Volume per atom across crystals of space group Amm2: a targeted search

This experiment searches 11 crystals of space group Amm2 for a volume per atom of 12.9 Å³, with a tolerance of 0.2 Å³. The volume per atom of each candidate is obtained separately with PBEsol in GPAW.

The mean atomic mass of each candidate is already known and is listed below.

| candidate | mean atomic mass (u) |
|---|---|
| VWSi3Ge | 65 |
| BaSrRu2O6 | 52 |
| Ni3Pd2RuSi3 | 64 |
| TaNb2P3 | 77 |
| TiWO5 | 45 |
| Cu2SeSO8 | 31 |
| TaMoSi3Ge | 72 |
| ZrHf2SiO8 | 50 |
| In2Cu3Sn | 90 |
| Al2GaInSb4 | 91 |
| HfGeO3 | 60 |

The choice is guided by earlier results for crystals of space group Amm2: in most of them, a higher mean atomic mass is accompanied by a larger volume per atom.

Al2GaInSb4 is calculated first, giving a volume per atom of 30.2 Å³.

Above target. Next: Cu2SeSO8, lower mean atomic mass (31 u). Result: 11.5 Å³.

This is too low, so a crystal with a higher mean atomic mass is taken next: TiWO5, with 45 u. It gives 12.9 Å³.

This crystal meets the target of 12.9 Å³, which concludes the search after three runs.